We search 11 crystals that contain copper for one with a density of states near the Fermi level of 0.27 states/eV per atom to within 0.01 states/eV per atom, running RPBE calculations in VASP one candidate at a time. All calculations start from structures relaxed earlier with LDA.

For every candidate, the mean atomic mass is already known and listed here.

| candidate | structure | mean atomic mass (u) |
|---|---|---|
| Cu3Ag3Sn2 | Pmm2 | 94.0 |
| In2Cu3Ag3 | Pmm2 | 93.0 |
| Cu3PtAs2 | P-4m2 | 89.3 |
| Al2Cu3Ag3 | Pmm2 | 71.0 |
| Fe2CoCu | Pmmm | 58.5 |
| Cu3AuAs2 | P-4m2 | 89.6 |
| Cu3PdAs2 | P-4m2 | 74.5 |
| Cu3Ag3Pb2 | Pmm2 | 116.1 |
| Cu3Ag3Sb2 | Pmm2 | 94.7 |
| NiCu3As2 | P-4m2 | 66.5 |
| Al2CoCu | P4/mmm | 44.1 |

For crystals that contain copper, earlier results suggest a simple guide: a higher mean atomic mass usually comes with a lower density of states near the Fermi level.

The search begins with Cu3AuAs2, which gives 0.34 states/eV per atom.

That is too high, so the next candidate should have a higher mean atomic mass: Cu3Ag3Sb2, with 94.7 u. It gives 0.27 states/eV per atom.

With this result within the tolerance, we have found our crystal after two runs in total.